Finding a crystal with a target Debye temperature among crystals that contain nitrogen

This section describes a search among 13 crystals that contain nitrogen for a Debye temperature of 1176.6 K, within a tolerance of 30.0 K. Each candidate was calculated in turn with PW91 as implemented in VASP.

For each candidate, the volume per atom is already known from earlier calculations, as listed below.

```
candidate,volume per atom (Å³)
AlN (NiAs type),8.6
InN (wurtzite),16.1
HfN (rock salt),11.7
ScN (rock salt),11.5
AlN (P6_3/mmc),9.9
AlB2N3 (I-4m2),7.4
ZrN (rock salt),12.2
ZrHf3N4 (Pm-3m),11.8
AlN (rock salt),8.4
VN (rock salt),8.8
AlN (wurtzite),10.6
InN (rock salt),13.0
AlN (zinc blende),10.6
```

Earlier results for crystals that contain nitrogen show that those with a larger volume per atom mostly have a lower Debye temperature. We use this to guide the choice of candidates.

1. For the first candidate, ScN, the calculation yields a Debye temperature of 883.0 K.
2. This is too low, so the next candidate should have a smaller volume per atom. We chose VN, with a volume per atom of 8.8 Å³, which gives 826.1 K.
3. The result for VN moved away from the target, against the rule of thumb, so the volume per atom is not all that matters here. The search continues nonetheless. Since the result is too low, we moved to a smaller volume per atom and calculated AlB2N3 (7.4 Å³), obtaining 1365.0 K.
4. A linear estimate from the last two results places the target near a volume per atom of 7.9 Å³. The closest remaining candidate is AlN (rock salt), at 8.4 Å³, which gives 1176.1 K.

This crystal therefore meets the requirement, and no further candidates need to be calculated.